We want to find the biaxial strain in the (010) plane at which ZrMo3S8 (Imm2) has a strain normal to the plane of -0.74 %, give or take 0.08 %. To get there, we run r2SCAN+D3(BJ) in VASP 6.6.1. We can only run it at -2, -1, +1 and +2 %, so those are the settings to pick from.

Starting at -1 %, we get 0.39 %. We know that a crystal that is stretched in a plane usually gets thinner across it. With the current value too high, the sensible next step is +1 %, and that gives -0.35 %.

The linear estimate from the last two runs puts the target at about +2.1 %. At +2 %, the nearest option, we get -0.73 %. This result meets the target within the tolerance, and with three runs made, we're finished.